Among 12 crystals of space group P-4m2, a crystal with a transverse speed of sound of 2.385 km/s, within 0.040 km/s, was sought by calculating the transverse speed of sound of one candidate after another with PBEsol in the unnamed plane-wave code.

The candidates and their volume per atom, as known from earlier calculations, are set out below.

```json
[
  {"candidate": "SiGe2Sn", "volume per atom (Å³)": 24.649},
  {"candidate": "TaPt2Mo5", "volume per atom (Å³)": 15.512},
  {"candidate": "Sc2Au2GeSn", "volume per atom (Å³)": 20.953},
  {"candidate": "GePb2C", "volume per atom (Å³)": 24.689},
  {"candidate": "Y2O3", "volume per atom (Å³)": 15.321},
  {"candidate": "Sr2CdSe2F2", "volume per atom (Å³)": 21.656},
  {"candidate": "TiIr2Mo5", "volume per atom (Å³)": 15.051},
  {"candidate": "VAlN2", "volume per atom (Å³)": 10.807},
  {"candidate": "Ca2CdSe2F2", "volume per atom (Å³)": 19.470},
  {"candidate": "Ba2CdSe2F2", "volume per atom (Å³)": 24.214},
  {"candidate": "Zr2GaSb3", "volume per atom (Å³)": 21.885},
  {"candidate": "TiPt2Mo5", "volume per atom (Å³)": 15.250}
]
```

For crystals of space group P-4m2, earlier calculations indicate that the transverse speed of sound is mostly lower where the volume per atom is larger. The search made use of this.

A calculation for TiPt2Mo5, the first candidate, yields 2.802 km/s. Too high a value calls for a larger volume per atom, so Ca2CdSe2F2, with 19.470 Å³, follows and gives 2.486 km/s. From the last two results, a linear estimate points to a volume per atom of about 20.819 Å³. Among the crystals not yet calculated, Sc2Au2GeSn lies nearest, at 20.953 Å³, and gives 2.308 km/s. The search ended without a match. Taken together, the results and the rule that guided the search place the sought crystal at a volume per atom between 19.470 Å³ and 20.953 Å³, yet none of the remaining candidates falls within that interval. The closest value obtained was that of Sc2Au2GeSn, at 2.308 km/s.